**Locating a target minimum direct gap among crystals of three elements**

A minimum direct gap of 3.548 eV, to within 0.100 eV, is the aim of a search among 11 crystals of three elements. Candidates are calculated one at a time with HSE06 in the unnamed plane-wave code.

Earlier calculations give the following values of the volume per atom for the candidates.

| candidate | volume per atom (Å³) |
|---|---|
| ScInSe2 (R3m) | 25.657 |
| NiPbO2 (Cmcm) | 16.825 |
| SrPbO2 (P-3m1) | 17.190 |
| Sr3MgO4 (Pm-3m) | 15.590 |
| CdSn5S6 (C2/m) | 24.267 |
| Ga2SiS (I-42d) | 21.715 |
| SnPb3Se4 (C2/m) | 28.856 |
| LuAuO2 (P6_3/mmc) | 15.790 |
| Sb2SeO2 (I4/mmm) | 16.687 |
| Zr2N2O (I4/mmm) | 17.608 |
| SnPbO3 (R3m) | 13.790 |

Earlier results for crystals of three elements show that a larger volume per atom mostly goes with a smaller minimum direct gap. This is used to guide the choice.

As the first candidate, SrPbO2 is calculated, and its minimum direct gap comes out as 1.618 eV. As the value is too low, SnPbO3 is calculated next, its volume per atom being smaller at 13.790 Å³. The result is 4.041 eV. From a linear estimate through the last two results, the target corresponds to a volume per atom of about 14.482 Å³. The closest remaining candidate is Sr3MgO4, with 15.590 Å³, which yields 3.544 eV. The crystal sought is thus found after three runs.